# The pressure at which La4InSi4Sn (P4/m) reaches a chosen volume per atom

We look for the pressure that brings the volume per atom of La4InSi4Sn (P4/m) to 24.2 Å³, allowing a deviation of 0.1 Å³. The runs are PBE calculations carried out in the unnamed plane-wave code. Calculations are available only at 0, 1.5, 3, 4.5 and 6 GPa, so the answer has to be chosen from among these settings.

A first calculation at 1.5 GPa yields 25.0 Å³. The result up to now is too high. It is known that pressure lowers the volume per atom, so the setting should be changed in that sense, and we therefore try 3 GPa, obtaining 24.4 Å³. The value moved the right way but not far enough. A run further on, at 4.5 GPa, gives 23.9 Å³. Since no further setting lies between 3 GPa and 4.5 GPa, and neither of their results is within the tolerance of the target, no setting satisfies the condition. The closest is 3 GPa, which gives 24.4 Å³. Linear interpolation between the two results suggests that 24.2 Å³ would be met at about 3.6 GPa.